Search over pressure for a chosen volume per atom of YNi2B2C (I4/mmm)

Calculations with PET-OMat-S in UPET 0.3.1 were used to find at which pressure the volume per atom of YNi2B2C (I4/mmm) came to 10.87 Å³, within 0.02 Å³. At no setting other than 0, 3, 6 and 9 GPa was a run possible.

At 6 GPa, the starting point, the result was 10.52 Å³. The value so far was too low. Since pressure lowers the volume per atom, the next run used 0 GPa, which gave 10.86 Å³. The result lay within the tolerance around the target of 10.87 Å³, so no further run was made.